The aim was to find which of 12 crystals that contain tellurium had an effective electron mass of 0.09 mₑ, within 0.02 mₑ. The effective electron mass was calculated with r2SCAN+D3(BJ) in GPAW, one candidate at a time. The geometries used here came from an earlier relaxation with PBEsol. Values of the band gap, taken from earlier calculations, were available for all candidates and are listed below.

```
candidate	structure	band gap (eV)
Li8TeS3	Pm-3m	2.970
LiGaTe2	I-42d	2.044
CdTe	wurtzite	1.300
Li8Te3S	Pm-3m	2.826
BaSrGa4Te8	C2	0.409
Li2Te	antifluorite	2.897
LiGa2AgTe4	I-4	1.523
Li2AlGaTe4	I-4	2.017
Li2TeO4	Cmcm	2.715
LiAlTe2	I-42d	2.715
GaAgTe2	I-42d	0.752
CuBiTe2	Pnma	0.372
```

For crystals that contain tellurium, earlier results showed that the effective electron mass was mostly larger where the band gap was larger. The search made use of this.

Calculation began with Li8Te3S, whose effective electron mass came out at 0.35 mₑ.

Since the value was above the target, the search moved to a smaller band gap with CdTe, at 1.300 eV, which gave 0.10 mₑ.

This was the crystal that had been looked for, and the search ended.